## Finding a crystal with the required Debye temperature among crystals that contain phosphorus

We seek, among 11 crystals that contain phosphorus, one with a Debye temperature of 238 K (tolerance 30 K). Candidates are calculated one by one with PET-OMAD-S in UPET 0.3.1.

Earlier calculations give the volume per atom of each candidate, listed below.

| candidate | volume per atom (Å³) |
|---|---|
| CaRu2P2 (I4/mmm) | 15.623 |
| Ga7Sb3AsP3 (R3) | 23.662 |
| MoP (WC type) | 14.075 |
| AlIn3P4 (P-4m2) | 24.044 |
| Al2Ga4PN5 (P3m1) | 12.232 |
| B8P7N (P3m1) | 10.775 |
| GaInSbP (P3m1) | 26.847 |
| In2BSb2P (P3m1) | 25.486 |
| B4PN3 (Cm) | 7.268 |
| Al4AsP3 (P-43m) | 21.035 |
| CaPd2P2 (I4/mmm) | 16.278 |

We are guided by earlier results for crystals that contain phosphorus: where the volume per atom is larger, the Debye temperature is mostly lower.

Starting with Al2Ga4PN5, the calculated Debye temperature is 584 K. Too high. We therefore take CaPd2P2, whose volume per atom is larger (16.278 Å³), and obtain 373 K. The linear estimate for the volume per atom is about 18.867 Å³. The nearest candidate left is Al4AsP3 (21.035 Å³), giving 464 K. The result for Al4AsP3 moved away from the target, against the rule of thumb, so the volume per atom is not all that counts. The search continues. Since the value exceeds the target, we choose a larger volume per atom: In2BSb2P (25.486 Å³), which gives 240 K. This is the crystal we were looking for, so the search ends here.